Which of 10 crystals that contain iodine has a longitudinal speed of sound of 3.2 km/s, within 0.1 km/s? We calculate the longitudinal speed of sound with PBE in CP2K, one candidate at a time. For every candidate, the mean atomic mass is already known. The table lists it.

```
candidate,structure,mean atomic mass (u)
CsGeI2Cl,Pmmm,98.96
TlI,rock salt,165.64
K2ReI6,Fm-3m,113.98
CsPbI3,cubic perovskite,144.16
InI,CsCl type,120.86
Cs6I4O,R-3c,120.10
CsPbI2Cl,P4/mmm,125.87
LaSc2S4I,P4/mmm,60.50
RbPbI3,cubic perovskite,134.67
CuI,zinc blende,95.22
```

For crystals that contain iodine, earlier results suggest that a higher mean atomic mass usually goes with a lower longitudinal speed of sound. This helps us decide which candidate to try.

Our first calculation is for CsPbI2Cl, with a result of 2.5 km/s. To bring the value up toward the target, we try CuI, with a lower mean atomic mass of 95.22 u. The result is 3.2 km/s. This lies within the tolerance, so the search ends with this crystal.